Selecting from crystals that contain scandium by band gap

Which of these 13 crystals that contain scandium has a band gap of 2.19 eV, within 0.10 eV? We calculate the band gap with HSE06 in PySCF, one candidate at a time. The crystal structures were relaxed beforehand with a different method, PBEsol. The mean atomic mass of all candidates is known beforehand and is given in the table.

| candidate | structure | mean atomic mass (u) |
|---|---|---|
| LaScO3 | cubic perovskite | 46.37 |
| ScNiSb | half-Heusler | 75.14 |
| YScAl2N4 | Pmm2 | 30.48 |
| ScGaP2 | P3m1 | 44.16 |
| ScInAg2O4 | P-3m1 | 54.94 |
| ScAuSi | half-Heusler | 90.00 |
| YScInN3 | P3m1 | 48.45 |
| ScPdSb | half-Heusler | 91.05 |
| ScAl2GaN4 | P-42m | 28.08 |
| ScAgO2 | P6_3/mmc | 46.21 |
| YScGaN3 | P3m1 | 40.93 |
| YScIn2N4 | Pmm2 | 52.44 |
| YScAlN3 | P3m1 | 33.81 |

We can use what is known about crystals that contain scandium. In earlier results, those with a higher mean atomic mass mostly had a smaller band gap, and we choose the next candidate accordingly.

The first candidate is ScAl2GaN4, and its band gap comes out as 4.26 eV.

Too high. We therefore choose ScInAg2O4, with a higher mean atomic mass of 54.94 u, and obtain 1.73 eV.

A linear estimate from the last two results points to a mean atomic mass near 50.06 u. The closest remaining candidate is YScInN3 (48.45 u), which gives 2.17 eV.

This result agrees with 2.19 eV within the tolerance, and the search ends with this crystal after three runs.